The question: at which biaxial strain in the (0001) plane does the density of La2SO2 (P-3m1) reach 5.454 g/cm³, within 0.007 g/cm³? Calculations with LAK in VASP answer it. Runs are available only at 0, +0.8, +1.6 and +2.4 %.

The starting point is +2.4 %. There the value is 5.410 g/cm³. So far the value is too low. We know that stretching a crystal usually lowers its density. The search therefore moves to +1.6 %. The result is 5.456 g/cm³. That result is close enough to the target of 5.454 g/cm³. The search stops here. Interpolation gives about +1.635 % as the setting for exactly 5.454 g/cm³.